The following question is considered: at which share of Mg replaced by Zn is a Poisson's ratio of 0.27 obtained for MgO (rock salt), within 0.01? It is answered by calculations with PBE in VASP 6.6.1. The settings open to calculation are restricted to 0, 25, 50, 75 and 100 %.

The starting point is 100 %, for which 0.33 is found. The first run was made at the outermost setting available, and the value it gave lies above the target. Only settings on one side therefore remain, and the next run is made at 75 %, which gives 0.30. A straight line drawn through the last two points meets the target at about 50 %. The next run is carried out at the nearest available setting, 50 %, with the result 0.27. This is within the tolerance, and the search ends.